We look for the crystal among 14 crystals that contain calcium whose volume per atom is 15.125 Å³, within 0.700 Å³, and calculate the volume per atom of one candidate at a time with PBEsol in Quantum ESPRESSO 7.5. The table below lists the mean atomic mass of each candidate, which is already known.

| candidate | structure | mean atomic mass (u) |
|---|---|---|
| CaTiO3 | P4mm | 27.19 |
| CaMg2BiAs | P3m1 | 74.52 |
| Ca2As | I4/mmm | 51.69 |
| CaAlSbS | R3m | 55.22 |
| Ca3MgO4 | Cmmm | 26.07 |
| BaCa2As2 | Cmc2_1 | 73.47 |
| CaRu2As2 | I4/mmm | 78.41 |
| Ca2SeS | R-3m | 47.80 |
| NaCaBO3 | C2/c | 20.31 |
| Ca3SeS2 | P-3m1 | 43.89 |
| Ca2BiCl | P3m1 | 81.15 |
| Ba2CaTa3O9 | P4/mmm | 66.77 |
| CaCo4O8 | R-3m | 31.06 |
| SrCaO2 | P4/nmm | 39.92 |

Earlier results indicate that, within crystals that contain calcium, the volume per atom is mostly larger where the mean atomic mass is higher. This trend guides the selection.

The first candidate is CaMg2BiAs, and its volume per atom is 26.093 Å³. That is too high, so the next candidate has a lower mean atomic mass: Ca3SeS2, at 43.89 u. It gives 23.271 Å³. Too high, so we pick a crystal with a lower mean atomic mass. The choice is Ca3MgO4, at 26.07 u, which gives 12.558 Å³. A straight line through the last two results puts the target at a mean atomic mass of about 30.34 u. Of the candidates left, CaCo4O8 comes nearest with 31.06 u, and it gives 11.195 Å³. The calculation for CaCo4O8 departs from the target instead of approaching it. Other factors besides the mean atomic mass clearly play a part, and the search proceeds. Since the value is too low, the search moves to SrCaO2, whose mean atomic mass is higher at 39.92 u. Its result is 15.273 Å³. The search therefore ends with this crystal, after five runs.